### Tuning the volume per atom of NbP (I4_1md) by pressure

At which pressure does the volume per atom of NbP (I4_1md) reach 15.35 Å³, within 0.03 Å³? Calculations with PBEsol in VASP answer this. Calculations can be done at 0, 2.5, 5 and 7.5 GPa and at no other setting.

The first run, at 0 GPa, gives 15.54 Å³.

It is known that pressure lowers the volume per atom. With the current value too high, the search continues at 2.5 GPa, which yields 15.34 Å³.

The result lies close enough to 15.35 Å³, so the search stops after two runs.

Between the runs, an interpolation gives about 2.38 GPa as the setting for exactly 15.35 Å³.